Finding the biaxial strain in the (001) plane that gives ZrNbP (Pnma) the right mean nearest-neighbour distance

The aim here is to find the biaxial strain in the (001) plane at which the mean nearest-neighbour distance of ZrNbP (Pnma) reaches 2.554 Å, within 0.003 Å. Calculations with PBEsol in GPAW 26.7.0 provide the answer. Because runs can only be performed at -2.4, -1.2, 0, +1.2 and +2.4 %, the question comes down to choosing among these settings.

Starting at 0 %, the calculation returns 2.583 Å. It is known that stretching a crystal usually moves its atoms apart. Since the value found so far is too high, the search shifts accordingly to -1.2 %, where the result is 2.567 Å.

Fitting a straight line to the last two points puts the target near -2.2 %. At -2.4 %, the nearest setting available, the result is 2.552 Å. This result is close enough to the target of 2.554 Å, and the search stops.